Crystals of three elements: matching a target maximum zone-centre phonon frequency without LO shift

Target: a maximum zone-centre phonon frequency without LO shift of 708.80 cm⁻¹, within 20.00 cm⁻¹. The candidates are 11 crystals of three elements. Their maximum zone-centre phonon frequency without LO shift is calculated one by one with PET-OMAD-S in UPET 0.3.1. Each candidate already has a calculated bulk modulus. The values are as follows.

<table>
<tr><th>candidate</th><th>structure</th><th>bulk modulus (GPa)</th></tr>
<tr><td>Ta5NbC6</td><td>P-3m1</td><td>300.81</td></tr>
<tr><td>NbRuSi</td><td>half-Heusler</td><td>188.43</td></tr>
<tr><td>Na2Ca3Te4</td><td>P-43m</td><td>18.30</td></tr>
<tr><td>HfNb7N8</td><td>Pmmm</td><td>310.81</td></tr>
<tr><td>SrRu2P2</td><td>I4/mmm</td><td>87.66</td></tr>
<tr><td>TiNb2Ru3</td><td>P4/mmm</td><td>230.29</td></tr>
<tr><td>Ta3MoN4</td><td>P-6m2</td><td>325.50</td></tr>
<tr><td>ZnHg3S4</td><td>Cm</td><td>60.80</td></tr>
<tr><td>ZrHfN2</td><td>Pmmn</td><td>234.83</td></tr>
<tr><td>Al5SbAs4</td><td>R3m</td><td>62.00</td></tr>
<tr><td>Ga7As3P4</td><td>Cm</td><td>71.60</td></tr>
</table>

Earlier results cover crystals of three elements. In them, a higher maximum zone-centre phonon frequency without LO shift usually accompanies a higher bulk modulus. That trend guides which candidate comes next.

The first candidate is Ga7As3P4. Its maximum zone-centre phonon frequency without LO shift comes out at 362.97 cm⁻¹.

The value falls short. A higher bulk modulus should help. Ta5NbC6 has 300.81 GPa and gives 695.92 cm⁻¹.

It matches the target of 708.80 cm⁻¹. The search stops after two runs.